For SrSiO3 (cubic perovskite), the biaxial strain in the (001) plane is varied until the volume per atom comes within 0.010 Å³ of 9.675 Å³, with each setting calculated in UPET 0.3.1 at the PET-OMAD-S level. The available settings are limited to -1.5, -1, -0.5 and 0 %, and no runs are possible at other values.

At 0 %, a value of 9.746 Å³ is obtained in the first run. The value obtained so far is too high. Since stretching a crystal usually gives it more volume, the next run is made with -1 %, which gives 9.644 Å³. A linear estimate places the target at about -0.70 %. Since -0.5 % is the nearest setting available, the next run is made there, with a result of 9.694 Å³. The search ends without a match. Between -1 % and -0.5 %, which are neighbours among the available settings, the target of 9.675 Å³ is crossed, yet both results fall outside the tolerance. -0.5 % comes closest, giving 9.694 Å³. Linear interpolation places the target at about -0.69 %.